# Matching a set mean nearest-neighbour distance for CuAsS (Pnma) by varying the thickness of a film with (100) faces

To find the thickness of a film with (100) faces giving CuAsS (Pnma) a mean nearest-neighbour distance of 2.2678 Å (tolerance 0.0020 Å), a series of PBE calculations was carried out in the unnamed code. Results can only be obtained for 5.7, 11.4, 17.1 and 22.9 Å.

Starting at 5.7 Å, the result is 2.2426 Å.

A value below the target from the first run, taken at an end of the range, leaves only one direction open. Next in that direction is 11.4 Å, with a result of 2.2666 Å.

This meets the target within the tolerance, so the search is complete after two runs.